## Selection of a candidate from crystals of two elements on the basis of Young's modulus

Which of 9 crystals of two elements has a Young's modulus of 353 GPa within 9 GPa? To answer this, candidates were calculated one after another using AM05 as implemented in SIESTA.

Each candidate's volume per atom is already known from earlier calculations, and the values are tabulated as follows.

\begin{tabular}{lrr}
\hline
candidate & structure & volume per atom (Å³) \\
\hline
HfAu & CsCl type & 18.8 \\
KI & rock salt & 45.3 \\
AlRh & CsCl type & 13.2 \\
Ag3Au & Cu3Au type & 16.9 \\
OsSi & P2\_13 & 13.3 \\
InN & rock salt & 12.8 \\
CoSi & P2\_13 & 10.5 \\
ScSb & P6\_3/mmc & 30.8 \\
CaPd2 & cubic Laves & 18.3 \\
\hline
\end{tabular}

Earlier results for crystals of two elements show that those with a larger volume per atom mostly have a lower Young's modulus, and this trend was used to guide the choice of candidates.

We began with KI, obtaining a Young's modulus of 14 GPa.

Being below the target, this result points to a smaller volume per atom. OsSi, with 13.3 Å³, was therefore calculated next and gives 251 GPa.

This is too low, so a crystal with a smaller volume per atom was chosen next: InN, with a volume per atom of 12.8 Å³. It gives 254 GPa.

The result is under the target, so we moved to CoSi, a crystal with a smaller volume per atom (10.5 Å³). Its value is 348 GPa.

The target of 353 GPa is met by CoSi, at 348 GPa, after four runs in total.